Using r2SCAN in GPAW, we look for the pressure that brings the mean nearest-neighbour distance of CaZn2Sb2 (P-3m1) to 2.710 Å, with a tolerance of 0.004 Å. The available settings are limited to 0, 1.5, 3 and 6 GPa.

The first run, at 0 GPa, gives 2.789 Å.
Our current value is too high, and pressure usually brings the atoms closer together. The search therefore moves to 3 GPa, which gives 2.747 Å.
From a straight line through the previous two runs, the estimate is about 5.6 GPa. The next run is at 6 GPa, as near to it as we can get, giving 2.713 Å.
This is close enough to the target, and no further runs are needed.